**Finding the pressure that gives SiC (wurtzite) a chosen lattice parameter c**

For SiC (wurtzite), we look for the pressure at which the lattice parameter c comes to 4.91 Å, within 0.01 Å. Each run is a calculation with PBEsol in Quantum ESPRESSO. Calculations are available only at the following settings: 0, 5, 10, 15 and 20 GPa.

We start at 0 GPa and obtain 5.05 Å. The value so far is too high. Since pressure usually shortens the lattice parameters, the next setting should lie on the side this indicates, so we try 10 GPa. It gives 4.98 Å. From a straight line through the two most recent results, the target lies at about 20.0 GPa. So the next run is at 20 GPa, the nearest available setting. It gives 4.92 Å. This lies close enough to the target, and we stop here.